Which of the crystals of space group P4mm that contain oxygen has the wanted band gap

We search 8 crystals of space group P4mm that contain oxygen for one with a band gap of 3.71 eV. A deviation of up to 0.02 eV is accepted. Each candidate is calculated in turn with HSEsol in the unnamed plane-wave code. The geometries come from an earlier relaxation with PBEsol, a separate method.

For every candidate, the mean atomic mass is known beforehand. The following table gives it.

| candidate | mean atomic mass (u) |
|---|---|
| PbTiO3 | 60.6 |
| Sr2ZrTiO6 | 41.0 |
| CaTiO3 | 27.2 |
| SrTiO3 | 36.7 |
| ZrTiPb2O6 | 64.9 |
| HfTiPb2O6 | 73.7 |
| TiSnPb2O6 | 67.7 |
| BaTiO3 | 46.6 |

Earlier results for crystals of space group P4mm that contain oxygen show a pattern. Those with a higher mean atomic mass mostly have a smaller band gap. This guides our choice among them.

The first crystal tried is HfTiPb2O6. The result is 2.86 eV. The result is too low. The search moves to a lower mean atomic mass. The next candidate is CaTiO3, at 27.2 u. It yields 3.72 eV. This is within the tolerance of the target. This crystal is the one we were looking for.